For SnO2 (rutile), the distance to the site's neighbours depends on share of O replaced by Se. Which value gives 2.083 Å, within 0.020 Å? SevenNet-0 calculations in SevenNet decide. Each run must use one of the listed settings. These are 0, 3.12, 6.25 and 12.5 %.

We start at 3.12 %. The result is 2.458 Å.

That is too high. One run does not show which way to go. So a second run follows at 0 %. It gives 2.092 Å. Close enough. The target of 2.083 Å is reached, and the search ends after two runs.